### A search over the strain along [110] under uniaxial stress for a target density of TaP (I4_1md)

Using the unnamed code at the PBEsol level, I search for the strain along [110] under uniaxial stress that brings the density of TaP (I4_1md) to 11.394 g/cm³, with a tolerance of 0.007 g/cm³. For this question I was limited to -0.8, 0, +0.8 and +1.6 %.

I begin at +0.8 %, where I find 11.339 g/cm³. At this point my result was too low. It is known that stretching a crystal usually lowers its density, so the next setting I chose was -0.8 %, and it yielded 11.442 g/cm³.

Drawing a straight line through the two most recent results, I place the target at about -0.05 %. The calculation at 0 %, the closest setting available, yields 11.392 g/cm³. The result agrees with 11.394 g/cm³ within the tolerance, which concluded the search. In total I made three runs.